The question is at which pressure the lattice parameter a of AlAgSe2 (I-42d) reaches 5.9457 Å, within 0.0070 Å. I answer it with PBE calculations in VASP. I can run the calculations at 0, 1.5, 3 and 6 GPa and at no other settings.

My first run is at 0 GPa. It gives 6.0286 Å.

So far the value comes out too high. I choose 3 GPa next because pressure usually shortens the lattice parameters, and it gives 5.9439 Å.

This lies within the tolerance, so I stop the search.

Interpolating between the results, I estimate exactly 5.9457 Å at about 2.94 GPa.